The question is at which biaxial strain in the (10-10) plane the minimum direct gap of K3NaS2O8 (P-3m1) reaches 5.52 eV, within 0.01 eV. Calculations with LDA in GPAW 26.7.0 answer it. Before these calculations, all structures had been relaxed with PBEsol. Runs are available only at -1.2, 0, +1.2 and +2.4 %.

At +1.2 %, the first run gives 5.33 eV.

This is too low. One run does not show which way to go, so a second run is made at +2.4 %. It gives 5.22 eV.

A straight line through the last two runs reaches the target at about −0.9 %. The nearest available setting is −1.2 %. It gives 5.52 eV.

This value lies close enough to the target of 5.52 eV. The search is complete.